# Setting the change in volume per atom of Pd2Si (P6_3/mmc) by variation of pressure

Task: find the pressure at which Pd2Si (P6_3/mmc) has a change in volume per atom of −6.5 % (tolerance 0.3 %). Calculations are run with PBEsol in Quantum ESPRESSO. No settings other than 5, 10, 15 and 20 GPa can be run.

Run 1, at 5 GPa: −2.4 %.

10 GPa was chosen next, because the first run, made at one end of the range, had given a value that was too high and left settings on only one side. It gave −4.4 %.

The linear estimate is about 15.2 GPa. Nearest setting: 15 GPa. Result: −6.3 %.

This is within the tolerance, and the search ends.

The runs described above are tabulated below in order of execution.

| pressure (GPa) | change in volume (%) |
|---|---|
| 5 | −2.4 |
| 10 | −4.4 |
| 15 | −6.3 |